### Setting the formation energy of HfPt2TeSe5 (Cm) by share of Se replaced by S

At which share of Se replaced by S does the formation energy of HfPt2TeSe5 (Cm) come to -0.707 eV/atom, within 0.005 eV/atom? Calculations with r2SCAN+D3(BJ) in VASP answer this. The set of permitted settings is 0, 40, 60, 80 and 100 %. Runs outside this set are not possible.

The search starts at 60 %, which gives -0.771 eV/atom.

Since the result falls short of the target and a single point gives no direction, a probe at 80 % follows. It returns -0.800 eV/atom.

A straight line through the last two runs reaches the target at about 16 %. The nearest available setting is 0 %, which gives -0.705 eV/atom.

The target of -0.707 eV/atom is met within tolerance, and the search stops here.